### Which thickness of a film with (001) faces gives TiO2 (I4_1/amd) the minimum direct gap we want

Using PBE in VASP, we look for the thickness of a film with (001) faces at which TiO2 (I4_1/amd) reaches a minimum direct gap of 1.78 eV, allowing 0.01 eV either way. Only a fixed set of settings is available for runs, namely 4.9, 7.3, 9.7 and 12.1 Å.

Our first run is at 9.7 Å, with a result of 1.80 eV.

The value is too high, but one run does not show the direction. We try 12.1 Å next and get 1.78 eV.

That lands within the tolerance, so we are done after two runs.